## MgZnO2 (P3m1): reaching a target volume per atom by varying the biaxial strain in the (0001) plane

At which biaxial strain in the (0001) plane does the volume per atom of MgZnO2 (P3m1) reach 11.84 Å³, within 0.01 Å³? We answer this with calculations using rigid-ion Morse in LAMMPS 22 Jul 2025. Settings in between cannot be run. The allowed settings are -1, -0.5, 0, +0.5 and +1 %.

A first run at -1 % gives 11.77 Å³. Our value is too low. It is known that stretching a crystal usually gives it more volume. This points to 0 % as the next setting. With 0 %, the value is 11.84 Å³. The result agrees with 11.84 Å³ within the tolerance. The search ends after two runs.